### Dependence of the lattice parameter b of Sc2AlInN4 (Imma) on pressure

The pressure at which the lattice parameter b of Sc2AlInN4 (Imma) reaches 8.8773 Å, within 0.0060 Å, is sought by calculations with PBE in SIESTA. No settings other than 0, 3, 6 and 9 GPa can be used for runs.

The first run, at 0 GPa, gives 8.9194 Å.
The value obtained so far is too high. Since pressure usually shortens the lattice parameters, 3 GPa was run next, and 8.8784 Å was obtained.
The tolerance is met, and the search is concluded after two runs.